This search seeks the shear strain between [001] and [110] for which TaMo (CsCl type) has a maximum zone-centre phonon frequency without LO shift of 181 cm⁻¹, with a tolerance of 1 cm⁻¹. Each run is an EAM calculation performed in LAMMPS. Within this study, a crystal can be evaluated at 0, +1.8, +3.6 and +5.4 % only.

The first run, at 0 %, gives 174 cm⁻¹.

The first run lay at the limit of the available settings, and its value is too low. Of the settings left, +3.6 % is taken next. The result is 189 cm⁻¹.

A linear estimate from the two latest runs gives approximately +1.7 %. The nearest available setting is +1.8 %, where the result is 181 cm⁻¹.

This value satisfies the tolerance, and the search therefore ends.

All runs of this study are tabulated below in the order of their execution.

\begin{tabular}{lr}
\hline
strain (\%) & max. phonon at Γ, no LO shift (cm⁻¹) \\
\hline
0 & 174 \\
3.6 & 189 \\
1.8 & 181 \\
\hline
\end{tabular}